Finding the biaxial strain in the plane normal to [111] that gives W (bcc) the shortest interatomic distance we want

The question here is simple: which biaxial strain in the plane normal to [111] gives W (bcc) a shortest interatomic distance of 2.708 Å, to within 0.003 Å? We answer it step by step with r2SCAN calculations in the unnamed code. You cannot pick any setting you like, though. A run can be carried out at -2.5, -2.08, -1.67 and 0 % only.

Our first calculation is at 0 %. The result is 2.744 Å. So far the value is too high. Since stretching a crystal usually moves its atoms apart, the next setting to try is −1.67 %, which gives 2.708 Å. That falls within the tolerance, and the search is complete.